Here the task is to tune the pressure until the lattice parameter b of NbPtTe4 (P2/m) is 3.795 Å, within 0.004 Å. The runs are done with r2SCAN+D3(BJ) in VASP. The settings you can choose from are 0, 1.5, 3 and 4.5 GPa, and nothing in between can be run.

Our first run is at 0 GPa. The result is 3.874 Å. The current value is too high. We know that pressure usually shortens the lattice parameters. That points to 3 GPa as the next setting, and it gives 3.821 Å. Fitting a straight line through the last two runs gives about 4.5 GPa for the target. The next run is therefore at 4.5 GPa, the nearest available setting, and gives 3.797 Å. This is within the tolerance, so the search ends here.